This search uses LDA in SIESTA 5.4.2 to find out at which biaxial strain in the (0001) plane the strain normal to the plane of ScGeSbTe4 (R3m) comes to 1.505 %, within 0.100 %. For this, the options are -1.6, -0.8, +0.8 and +1.6 %, with nothing outside that list.

We start at +0.8 %, which gives -0.745 %. The current value is too low. It is known that a crystal that is stretched in a plane usually gets thinner across it, so -0.8 % is the sensible next setting. It gives 0.743 %.

By a linear estimate from the last two points, the target sits at about -1.62 %. The run at -1.6 %, the closest available, gives 1.494 %. That is within tolerance of the target, so the search stops here after three runs.

Below is a summary of all runs, in the same order in which they were carried out.

| strain (%) | normal strain (%) |
|---|---|
| 0.8 | -0.745 |
| -0.8 | 0.743 |
| -1.6 | 1.494 |